For 11 crystals of space group C222, the aim was to find one with a band gap of 3.3 eV, within 0.2 eV. The band gap was obtained one candidate at a time, with WC in GPAW. The crystal structures had been relaxed with PBEsol before these calculations were made.

Below, each candidate is given with its mean atomic mass, which was known in advance.

```
candidate      mean atomic mass (u)
W2MoSi6                       70.24
Si2SnO6                       30.10
Cs3Zr3Cu2AuN6                 72.03
Ta2NbSi6                      69.26
TiSi2O6                       22.23
TiAl8Pt3                      70.75
AuPtSn8                      134.17
HfTi3O8                       37.51
ZrGe2SnO8                     40.27
TiAl8Au3                      71.22
Si2GeO6                       24.98
```

Among crystals of space group C222, earlier results indicate that the band gap is mostly smaller where the mean atomic mass is higher. This served as a guide in the search. The first candidate taken was ZrGe2SnO8, and its band gap came out as 2.1 eV. Too low, so the search moved to a lower mean atomic mass, choosing TiSi2O6 at 22.23 u. It gave 4.2 eV. A straight line through the last two results puts the target at a mean atomic mass of about 29.96 u. Of the candidates left, Si2SnO6 comes nearest (30.10 u), and it gave 3.3 eV. This lies within the tolerance, and the search was stopped after three runs, with this crystal as the result.